We seek the biaxial strain in the (001) plane at which NaSrIn3P4 (P-43m) has a minimum direct gap of 0.390 eV, to within 0.010 eV. The answer comes from r2SCAN calculations run in VASP 6.6.1. Runs can be carried out at 0, +1, +2 and +3 %, and at no other setting.

The search begins at 0 %, which yields 0.640 eV. The opening run, at an outermost setting, returned a value above the target. All remaining candidates lie on one side of it. The search continues with +2 %, which gives 0.481 eV. Fitting a straight line through the last two runs suggests about +3.1 %. At +3 %, the nearest available setting, the value is 0.397 eV. The target of 0.390 eV is thus met within the tolerance. The search ends after three runs.